To find out which strain along [100] under uniaxial stress brought the volume per atom of Pt2Sn2SeS7 (Cm) to 21.630 Å³ (within 0.030 Å³), I did a series of calculations in VASP 6.6.1 with r2SCAN+D3(BJ). I was limited to runs at -3, -1.5, 0, +1.5 and +3 %, so no intermediate settings were tried.

I started at −3 %, which gave 21.435 Å³.

Since stretching a crystal usually gives it more volume and the current value was too low, the next run went to −1.5 %. That run gave 21.526 Å³.

A straight line through the last two runs reached the target at about +0.2 %. The nearest available setting was 0 %, which gave 21.699 Å³.

In the end there was no suitable setting. The target of 21.630 Å³ fell between the results of −1.5 % and 0 %, adjacent settings whose values both lay outside the tolerance. The nearer one was 0 %, with 21.699 Å³, and a linear estimate placed the target near −0.6 %.